Choice of biaxial strain in the (001) plane for a target volume per atom in WMo2N3 (C2/m)

The biaxial strain in the (001) plane at which the volume per atom of WMo2N3 (C2/m) equals 10.201 Å³, to within 0.030 Å³, is found by calculations in VASP 6.6.1 with PBEsol. Runs can be carried out at 0, +1, +2 and +3 % and at no other setting.

First run: 0 %, result 9.858 Å³. The value so far is too low. Since stretching a crystal usually gives it more volume, the next run uses +2 %. It gives 10.136 Å³. The last step went the right way but not far enough, so the next run is at +3 %, further on. It gives 10.273 Å³. No setting meets the tolerance. The target 10.201 Å³ lies between the results for +2 % and +3 %, which are neighbours, but neither result is close enough. The closest is +2 %, with 10.136 Å³. A straight line between the two results reaches the target at about +2.5 %.

The following table gives all runs in chronological order.

```
strain (%)  volume per atom (Å³)
0                          9.858
2                         10.136
3                         10.273
```